# Search over the pressure for a target linear thermal expansion coefficient at 300 K of RbF (rock salt)

For RbF (rock salt), the pressure giving a linear thermal expansion coefficient at 300 K of 35 ×10⁻⁶/K (within 1 ×10⁻⁶/K) is determined by a series of PBEsol runs in Quantum ESPRESSO 7.5. No settings other than 0, 1, 2 and 3 GPa were considered in the runs.

At 1 GPa, the first run yields 28 ×10⁻⁶/K. With the value too low and only one run available, the direction is unknown. A second run is therefore made at 3 GPa, giving 21 ×10⁻⁶/K. The last step went the wrong way, so 0 GPa, on the other side, is tried next. It gives 35 ×10⁻⁶/K. This is within the tolerance, and the search is ended.